### A target density of states near the Fermi level among films that contain niobium

Which of 9 films that contain niobium has a density of states near the Fermi level of 1.35 states/eV per atom, within 0.02 states/eV per atom? The density of states near the Fermi level is calculated with PBEsol in the unnamed plane-wave code, one candidate at a time.

Previous calculations provide the mean nearest-neighbour distance for all candidates:

\begin{tabular}{lrrr}
\hline
candidate & crystal structure & film & mean nearest-neighbour distance (Å) \\
\hline
NbNiO4(010) & P2/c & 10.9 Å & 1.881 \\
TiNbB2(010) & Amm2 & 4.9 Å & 2.030 \\
Ti3NbCN3(010) & Cm & 4.5 Å & 2.058 \\
TiNbAlC(11-20) & P-6m2 & 7.6 Å & 2.239 \\
HfTi2NbN4(010) & C2/m & 7.6 Å & 2.041 \\
TiNbC2(110) & P4/mmm & 11.0 Å & 2.122 \\
NbW(010) & Cmmm & 9.0 Å & 2.715 \\
Nb8Ru(101) & I4/mmm & 12.3 Å & 2.668 \\
TaNb(010) & Cmmm & 13.9 Å & 2.782 \\
\hline
\end{tabular}

Among films that contain niobium, a larger mean nearest-neighbour distance mostly goes with a higher density of states near the Fermi level, according to earlier results. The search uses this as a guide.

1. TiNbAlC(11-20) is calculated first. The result is 0.59 states/eV per atom.
2. That is too low, so the next candidate has a larger mean nearest-neighbour distance: TaNb(010), with 2.782 Å. It gives 1.35 states/eV per atom.

The result meets the target value 1.35 states/eV per atom. This crystal is the one sought, found after two runs.